Among 12 crystals with the rock-salt structure, a crystal is sought whose maximum zone-centre phonon frequency without LO shift lies within 10 cm⁻¹ of 150 cm⁻¹. The maximum zone-centre phonon frequency without LO shift is obtained candidate by candidate from MACE-MPA-0 calculations in MACE. Earlier calculations provide the volume per atom for every candidate, as set out in the following table.

| candidate | volume per atom (Å³) |
|---|---|
| SnAs | 23.898 |
| HoAs | 24.363 |
| VH | 7.887 |
| KCl | 32.709 |
| TiGe | 16.968 |
| RbCl | 37.014 |
| NiO | 9.590 |
| MgO | 9.640 |
| SnSb | 29.341 |
| TiBi | 23.413 |
| ErAs | 24.048 |
| BaS | 33.752 |

For crystals with the rock-salt structure, a larger volume per atom has mostly been accompanied by a lower maximum zone-centre phonon frequency without LO shift in earlier results. This relation is used to direct the search.

1. The first candidate is RbCl, whose maximum zone-centre phonon frequency without LO shift comes out as 98 cm⁻¹.
2. The result lies below the target. Accordingly, BaS was selected, whose volume per atom of 33.752 Å³ is smaller. Its calculation yielded 139 cm⁻¹.
3. A straight line through the last two results places the target at a volume per atom of about 32.877 Å³. Of the remaining candidates, KCl comes nearest, at 32.709 Å³, and it gave 125 cm⁻¹.
4. The result for KCl moved away from the target, contrary to the rule of thumb, which indicates that volume per atom is not the only factor. The search continues. Because the result is too low, a candidate with a smaller volume per atom followed, namely HoAs with 24.363 Å³. The calculated value is 156 cm⁻¹.

The result matches the target of 150 cm⁻¹, so this is the crystal that was looked for.